This section identifies which of 10 crystals of space group Cmm2 has a minimum optical phonon frequency of 51.76 cm⁻¹, within 4.00 cm⁻¹. We calculated candidates one by one with PBE in VASP 6.6.1.

The table below lists the bulk modulus of each candidate from earlier calculations.

| candidate | bulk modulus (GPa) |
|---|---|
| NbW2Mo3 | 258.23 |
| BaZrAg2Te4 | 18.24 |
| SiGeSn2O8 | 193.93 |
| SrZrAg2Se4 | 22.33 |
| SrZrAg2S4 | 41.19 |
| TiTaW2 | 212.16 |
| Ga3InSb2As2 | 48.11 |
| SiGe2SnO8 | 208.47 |
| Sc2Al3In3N8 | 149.06 |
| Hf2SiSnO8 | 211.29 |

The choice of candidates followed a trend from earlier results for crystals of space group Cmm2. In these, the bulk modulus and the minimum optical phonon frequency mostly rise together.

The first calculation, for SrZrAg2Se4, gives 39.81 cm⁻¹. The result falls short of the target. Ga3InSb2As2, with its higher bulk modulus of 48.11 GPa, gives 50.35 cm⁻¹. It is therefore the crystal we were looking for. The search took two runs.